# Finding a target minimum direct gap among crystals that contain lithium

Calculations in SIESTA with PBE give the minimum direct gap of one candidate at a time. The search covers 9 crystals that contain lithium. The target is 1.3 eV, within 0.2 eV. Each crystal structure was first relaxed with PBEsol, then used in these calculations. The table lists the known mean atomic mass of each candidate:

```
candidate	structure	mean atomic mass (u)
Li3AuSe2	Cmme	62.62
NaLiB2F8	Amm2	16.96
LiHf2SbO6	I-42m	58.17
LiBeAs	P4/nmm	30.29
LiNbO3	P2_1/c	29.57
NaLiB2Br8	Amm2	57.57
NaLiAl2O4	C2/m	18.49
Li3TlSe2	Cmme	63.86
CsLiTaNbO6	R3m	50.97
```

A rule from earlier results applies to crystals that contain lithium. Those with a higher mean atomic mass mostly have a smaller minimum direct gap. So the mean atomic mass guides the choice.

The search begins with NaLiAl2O4. It gives 5.7 eV. Too high. We move to a higher mean atomic mass and pick CsLiTaNbO6 (50.97 u). The result is 2.7 eV. Above target, so the search turns to a higher mean atomic mass. Li3AuSe2 has 62.62 u and gives 1.4 eV. That is close enough to 1.3 eV. The search ends after three runs.